The share of N replaced by S at which GaInN2 (Pmn2_1) reaches a target lattice parameter c

At which share of N replaced by S does the lattice parameter c of GaInN2 (Pmn2_1) come to 5.961 Å, within 0.020 Å? I answered this with calculations using PBE in VASP. Only 0, 6.25, 12.5 and 25 % can be used as settings.

A first run at 0 % results in 5.479 Å.

The value from the first run, taken at an end of the range, was too low. The settings left to try all lie on the same side of it. Of these, 6.25 % is next, with a result of 5.592 Å.

A straight line through the last two runs reaches the target at about 26.7 %. The nearest available setting is 25 %, which gives 5.965 Å.

The value is within the tolerance, so the search was complete after three runs.